At which share of As replaced by P does the density of PdAs2 (C2/c) come to 7.203 g/cm³, within 0.090 g/cm³? This is answered with LDA in the unnamed plane-wave code. The calculations cover only the settings 0, 25, 50, 75 and 100 %.

At 0 %, the first run gives 7.554 g/cm³. Too high a result at the end of the range leaves only one direction open. The first run gave such a result. The next run therefore uses 25 %. It yields 7.160 g/cm³. This meets the target of 7.203 g/cm³ within the tolerance. The search is complete. Between the runs, an interpolation gives 22.3 % as the setting for exactly 7.203 g/cm³.